Calculations with r2SCAN in VASP are used to find, among 10 films with (001) faces, a crystal with a net spin moment per atom of 0.32 μB, within 0.06 μB. The candidates are treated one at a time. Prior to these calculations, the crystal structures were relaxed with PBE.

Values of the density of states near the Fermi level, obtained in earlier calculations, are available for all candidates and are given below.

| candidate | crystal structure | film | DOS within 0.2 eV of the Fermi level (states/eV per atom) |
|---|---|---|---|
| Fe(001) | bcc | 14.2 Å | 0.66 |
| LaMnSi2(001) | Cmcm | 4.0 Å | 0.48 |
| Fe2Ni2Pt(001) | – | 13 Å, Pt at the surface | 0.70 |
| Mn3CoB4(001) | – | 8 Å, Co at the surface | 0.48 |
| CoSe2(001) | Pa-3 | 8.8 Å | 0.27 |
| MnGe(001) | P2_13 | 4.8 Å | 0.53 |
| Li2MnCoAs2(001) | P-4m2 | 18.7 Å | 0.48 |
| Co5Ru(001) | P2/m | 6.2 Å | 1.03 |
| Sr2CrO4(001) | I4/mmm | 12.7 Å | 0.47 |
| Mn3CrB4(001) | – | 8 Å, Cr at the surface | 0.49 |

The choice of candidates draws on earlier results for films with (001) faces, which indicate that a higher density of states near the Fermi level mostly goes together with a larger net spin moment per atom. The first candidate is Co5Ru(001), with a net spin moment per atom of 1.72 μB. Since the result exceeds the target, the next candidate is chosen with a lower density of states near the Fermi level. This is Fe(001), with a density of states near the Fermi level of 0.66 states/eV per atom, and its calculation yields 2.71 μB. With Fe(001), the result diverged from the target in spite of the rule of thumb, which suggests that more than the density of states near the Fermi level is involved. To lower the result, a candidate with a lower density of states near the Fermi level is selected, namely CoSe2(001) (0.27 states/eV per atom). It yields 0.33 μB. With this result, the crystal sought has been found, the target of 0.32 μB having been met after three runs.